At which shear strain between [110] and [001] does the mean nearest-neighbour distance of Fe4Co4N (I4/mmm) come to 2.0164 Å, within 0.0005 Å? The question was answered with MACE-MPA-0 calculations carried out in MACE. Runs are available at 0, +1.2, +2.4 and +3.6 % and at no other settings, which means the setting in question can only be one of these.

A first calculation at 0 % yields 2.0230 Å. With the first run placed at an extreme setting and its result too high, the remaining choices all lay on one side of it. The search therefore continued with +2.4 %, and the result there was 2.0166 Å. This lies within the tolerance, so the search ends here after two runs.